## Finding the biaxial strain in the (0001) plane for a set density in MoTeSe (P6_3mc)

At which biaxial strain in the (0001) plane does the density of MoTeSe (P6_3mc) come to 7.28 g/cm³, within 0.01 g/cm³? Calculations with PBE+D2 in ABINIT answer this. Runs are possible at -1, -0.5, 0, +0.5 and +1 % only.

At 0 %, the first calculation gives 7.33 g/cm³.

The value so far is too high. Since stretching a crystal usually lowers its density, the search moves to +0.5 %, which gives 7.28 g/cm³. This meets the target of 7.28 g/cm³ within the tolerance, so no further run follows.